The aim is to find the share of Cd replaced by Zn at which the lattice parameter a of CdO (zinc blende) reaches 4.69 Å, within 0.03 Å. Calculations with WC in SIESTA 5.4.2 are used to answer this. The choice is limited to 0, 25, 50, 75 and 100 %, because runs were possible only at these settings.

Starting at 25 % gives a value of 4.93 Å. This is too high, and one run does not show which way to go, so a second run is made at 50 %. It gives 4.80 Å.

A straight line through the last two runs reaches the target at about 71 %. The nearest available setting is 75 %, which gives 4.68 Å. The result lies close enough to 4.69 Å to count as a match, and the search stopped here.